This memo records a search for the strain along [001] under uniaxial stress at which Zr3As4 (I-43d) has a mean nearest-neighbour distance of 2.724 Å, within 0.002 Å, using PBEsol in VASP. Calculations can be carried out for -2.4, -1.6, -0.8 and 0 % only, and at no other setting.

Starting at −1.6 %, the calculation gives 2.741 Å.

Stretching a crystal usually moves its atoms apart. With the value too high, this points to −2.4 % as the next setting. Result: 2.725 Å. The result meets the target of 2.724 Å within tolerance. The search ends after two runs.